For Ba2N (R-3m), the mean nearest-neighbour distance depends on the thickness of a film with (10-11) faces. The aim is a mean nearest-neighbour distance of 2.647 Å, within 0.004 Å. We calculate it with PBEsol in Quantum ESPRESSO 7.5. Only the settings 6.7, 10.1, 13.4 and 16.8 Å can be computed. Values between them are not available.

A first calculation at 10.1 Å yields 2.624 Å.

The value is too low, but one run gives no direction. A further run at 16.8 Å is needed. It yields 2.649 Å.

The target of 2.647 Å is thus met. The search required two runs.